The question is which of 8 films that contain arsenic has an ionisation energy of 5.42 eV, within 0.03 eV. Candidates were calculated one after another with HSE06 using the unnamed plane-wave code. Prior to these calculations, the structures were relaxed with PBE.

The candidates are listed below together with their band gap, as determined in earlier calculations.

| candidate | crystal structure | film | band gap (eV) |
|---|---|---|---|
| Ga5As4P(11-20) | R3m | 8.1 Å | 1.737 |
| In4SbAs3(11-20) | P3m1 | 11.1 Å | 1.102 |
| Al6As5P(10-10) | P31m | 6.0 Å | 1.681 |
| In2AsP(11-20) | R3m | 10.7 Å | 1.420 |
| Al2Ga3AsP4(11-20) | R3m | 7.9 Å | 1.956 |
| In4CdAs4S(11-20) | R3m | 4.3 Å | 2.158 |
| Al3GaInAs5(11-20) | R3m | 8.2 Å | 1.764 |
| GaIn4As5(010) | Imm2 | 10.8 Å | 1.177 |

Earlier results for films that contain arsenic show that those with a larger band gap mostly have a higher ionisation energy. This relation was used to guide the choice of candidates.

The calculation for Al6As5P(10-10), taken first, gave 5.96 eV. Too high a result led to the choice of a crystal with a smaller band gap, namely In4SbAs3(11-20) (1.102 eV), which yielded 5.15 eV. A straight line through the last two results indicates a band gap near 1.295 eV. Among those left, GaIn4As5(010) (1.177 eV) is nearest and gave 5.24 eV. A straight line through the last two results places the target at a band gap of about 1.327 eV. Of the remaining candidates, In2AsP(11-20) comes nearest (1.420 eV), and it gave 5.40 eV. This crystal was therefore identified as the one sought, after four runs.